Effect of thickness of a film with (010) faces on the electron affinity of SrS3 (Aea2), with a target value in view

Using r2SCAN in the unnamed plane-wave code, I look for the thickness of a film with (010) faces at which SrS3 (Aea2) reaches an electron affinity of 3.049 eV, within 0.030 eV. Runs are available at 4, 8.1, 12.1 and 16.1 Å and at no other settings.

Starting at 16.1 Å, I get 3.636 eV. My first run used the setting at one end of the range, and its result came out too high. That leaves only settings on one side, so I ran 8.1 Å next, which gives 3.417 eV.

Right direction, but too short a step. I continue to 4 Å and get 3.032 eV. This meets the target within the tolerance, which ends the search after three runs.